Aim: among 10 crystals that contain scandium, find one with a band gap of 1.6 eV, within 0.2 eV. Candidates are calculated one by one with r2SCAN in GPAW. Volume per atom of each candidate, from earlier calculations:

| candidate | structure | volume per atom (Å³) |
|---|---|---|
| ScF3 | P-3m1 | 12.01 |
| ScHf5 | P-62m | 22.63 |
| ScBi | rock salt | 27.16 |
| LuScAl2Se6 | P2_1/c | 23.33 |
| ScGaN2 | R-3m | 10.39 |
| Sc2TeO2 | I4/mmm | 16.23 |
| ScAlIn2N4 | Cm | 13.87 |
| YScAl2N4 | Pmmm | 11.02 |
| ScGaCu2 | Heusler | 14.50 |
| Sc2AsPO8 | I-4m2 | 11.10 |

Earlier results for crystals that contain scandium show that a larger volume per atom mostly goes with a smaller band gap. This guides the choice of the next candidate. Run 1: LuScAl2Se6. Result 0.8 eV. A smaller volume per atom should raise the result. Candidate Sc2TeO2 (16.23 Å³) gives 0.4 eV. The result for Sc2TeO2 moved away from the target, against the rule of thumb. The volume per atom is not all that counts. Being below the target, this result points to a crystal with a smaller volume per atom. ScF3, whose volume per atom is 12.01 Å³, gives 6.3 eV. A straight line through the last two results puts the target at a volume per atom of about 15.37 Å³. Nearest among those left: ScGaCu2 (14.50 Å³), giving 0.0 eV. Straight-line estimate: volume per atom 13.87 Å³. Next: ScAlIn2N4, at 13.87 Å³. Result 1.7 eV. The target was 1.6 eV, and this crystal meets it. Search stopped after five runs.